Finding the biaxial strain in the (010) plane that gives TaAlO4 (Pbcn) a wanted minimum optical phonon frequency

At which biaxial strain in the (010) plane does the minimum optical phonon frequency of TaAlO4 (Pbcn) reach 86.24 cm⁻¹, within 0.80 cm⁻¹? This is answered with MACE-MPA-0 calculations in MACE. Possible runs are restricted to the settings -1.6, -0.8, 0, +0.8 and +1.6 %.

At 0 % the result is 82.33 cm⁻¹. The result lies below the target. To find the direction, a second point is calculated at +0.8 %. It gives 77.94 cm⁻¹.

A linear estimate through the two latest runs points to about -0.71 %. Taking the nearest setting, -0.8 %, we obtain 85.89 cm⁻¹. With this, the target 86.24 cm⁻¹ is met within the tolerance. The search is complete.

The following table sets out each of these runs in the order in which it was made.

| strain (%) | min. optical phonon at Γ (cm⁻¹) |
|---|---|
| 0 | 82.33 |
| 0.8 | 77.94 |
| -0.8 | 85.89 |